### Search over pressure for a specified lattice parameter b of LaTiNO2 (Pmma)

The aim is to establish, by MACE-MPA-0 calculations in MACE 0.3.16, the pressure at which the lattice parameter b of LaTiNO2 (Pmma) equals 3.82 Å to within 0.01 Å. Only the settings 0, 5, 10 and 15 GPa are available for calculation.

The first run, at 0 GPa, gives 3.88 Å. With the current result too high, the search moves to 5 GPa, because pressure usually shortens the lattice parameters. The new value is 3.85 Å. Drawing a straight line through the two most recent results puts the target near 10.0 GPa. At 10 GPa, the closest available setting, the result is 3.82 Å. The result is within tolerance of the target of 3.82 Å, and the search closes here.